This section looks for the pressure at which the change in volume per atom of LiNb2AlO6 (Pmm2) comes to −5.51 % (to within 0.30 %). The calculations use MACE-MPA-0 in MACE 0.3.16. The choice of settings is limited to 2, 4, 6 and 8 GPa, and no further values can be calculated.

We begin at 8 GPa, which gives −7.36 %. With the first run already at an end of the range and its value too low, there was just one direction left to go. Moving that way to 4 GPa gave −3.66 %. A linear estimate from the last two runs puts the target at roughly 6.0 GPa. We therefore run at 6 GPa, the closest available setting, and obtain −5.56 %. The value lies inside the tolerance, so the search finishes with three runs.